This search looks for the strain along [1-100] under uniaxial stress that gives Ti2AlC (P6_3/mmc) a volume per atom of 13.725 Å³ ± 0.010 Å³. The runs are made with MS-PBEl in VASP 6.6.1. Runs are possible only at -3, -2, -1 and 0 %.

The first run is at 0 % and gives 14.006 Å³. So far the value is too high. It is known that stretching a crystal usually gives it more volume. This points to -1 % as the next setting. The result is 13.914 Å³. By a straight line through the last two results, the target lies at about -3.1 %. The nearest setting available is -3 %. There the result is 13.730 Å³. The result is close enough to the target. No further runs are needed.